We want to find the shear strain between [0001] and [1-100] at which Zr (hcp) has a mean nearest-neighbour distance of 3.1737 Å, within 0.0020 Å. The runs are done with PBE in VASP 6.6.1. Keep in mind that calculations are available only at 0, +1.12, +2.25 and +3.38 %, so the answer has to be one of these settings.

Starting at 0 %, we find 3.1893 Å. Result of the first run, at an extreme setting: too high. Settings on one side are therefore excluded, and +2.25 % is run next. It gives 3.1560 Å. The linear estimate through the last two runs is about +1.1 %. At +1.12 %, the nearest setting available, the result is 3.1725 Å. The target is met within the tolerance, and the search is complete.

All runs discussed so far are collected below in the order in which they were made.

```
strain (%)  mean nearest-neighbour distance (Å)
0                                        3.1893
2.25                                     3.1560
1.12                                     3.1725
```